Tuning the volume per atom of C (diamond) through the biaxial strain in the (110) plane

The volume per atom of C (diamond) should come to 5.86 Å³, within 0.02 Å³. The question is which biaxial strain in the (110) plane achieves this, and AIREBO calculations in LAMMPS 22 Jul 2025 settle it. Runs were possible at a fixed set of values, namely 0, +1, +2 and +3 %.

A first run at 0 % returns 5.62 Å³. A known effect guides the next step: stretching a crystal usually gives it more volume. The value so far is too low. So the search moves to +1 %. That run gives 5.74 Å³. Drawing a straight line through the last two results points to about +2.0 %. The closest setting we can use is +2 %. It gives 5.85 Å³. It lies within the tolerance of the target. No further run is needed.